### Crystals that contain arsenic: picking a crystal by its mean nearest-neighbour distance

Which of 15 crystals that contain arsenic has a mean nearest-neighbour distance of 2.695 Å, within 0.010 Å? You calculate the mean nearest-neighbour distance for one candidate at a time with PET-MAD-S 1.6 in UPET 0.3.1. You start from the known mean atomic masses of the candidates, listed below.

| candidate | structure | mean atomic mass (u) |
|---|---|---|
| GeAs2Te2S2 | I-4m2 | 77 |
| NaBeAs | half-Heusler | 36 |
| KMg2AsS | I-4m2 | 39 |
| Cs2Ca2SbAs | P4mm | 90 |
| CaFe2As2 | I4/mmm | 60 |
| Mg4As2O9 | P-3c1 | 26 |
| AlGaIn2SbAs3 | Pm | 84 |
| AlGa3Sb2As2 | Cm | 79 |
| Ca3AsN | Pnma | 42 |
| In4Sb2AsP | P222_1 | 101 |
| TaNbW2As8 | Cm | 103 |
| Mg2ZnAs2P4 | P-42m | 43 |
| LaPd2As2 | I4/mmm | 100 |
| CaBe2As2 | P-3m1 | 42 |
| Al2GaIn4As7 | C2 | 79 |

Earlier results for crystals that contain arsenic show that a higher mean atomic mass mostly goes with a larger mean nearest-neighbour distance. We use this to choose the next candidate.

You start with KMg2AsS, which gives 2.571 Å.

That is too low, so the next candidate has a higher mean atomic mass: Mg2ZnAs2P4, with 43 u. It gives 2.475 Å.

Mg2ZnAs2P4 goes against the rule of thumb and takes the value further from the target. Clearly the mean atomic mass alone does not decide, and you carry on. To raise the value, you take CaFe2As2, with a higher mean atomic mass (60 u), and obtain 2.456 Å.

With CaFe2As2, the value moves the wrong way. The mean atomic mass does not tell the whole story, so you keep searching. To raise the value, you take AlGaIn2SbAs3, with a higher mean atomic mass (84 u), and obtain 2.539 Å.

The result lies below the target. You move to a higher mean atomic mass and pick LaPd2As2 (100 u), which yields 2.690 Å.

The value is close enough to 2.695 Å, so this crystal is the answer.